**Tuning the minimum direct gap of SrCaTi2O6 (I-42m) by biaxial strain in the (001) plane**

Target: a minimum direct gap of 2.75 eV for SrCaTi2O6 (I-42m), within 0.01 eV. Calculations with rSCAN in GPAW search over biaxial strain in the (001) plane. Structures were relaxed beforehand with PBEsol. Available settings for runs: -4.5, -3, -1.5 and 0 %, and none in between.

A first calculation at 0 % yields 2.66 eV.

The first run used the extreme setting and gave a value that is too low, so only settings on one side remain. The next is -1.5 %, which gives 2.75 eV.

The result lies within tolerance, and the search is complete after two runs.